This section determines the pressure at which Nb (bcc) attains a Fermi velocity of 5.99 ×10⁵ m/s, with a tolerance of 0.01 ×10⁵ m/s. All runs use SCAN in GPAW 26.7.0. Only the settings 0, 2, 4 and 6 GPa can be computed.

A first calculation at 2 GPa gives 5.84 ×10⁵ m/s. The first result is too low. A second run at 0 GPa is needed to see the trend, and it gives 5.76 ×10⁵ m/s.

A linear estimate from the last two runs puts the target near 5.8 GPa. We run at 6 GPa, the closest available setting, and obtain 5.99 ×10⁵ m/s. With this result the target is met within the tolerance. In total the search took three runs.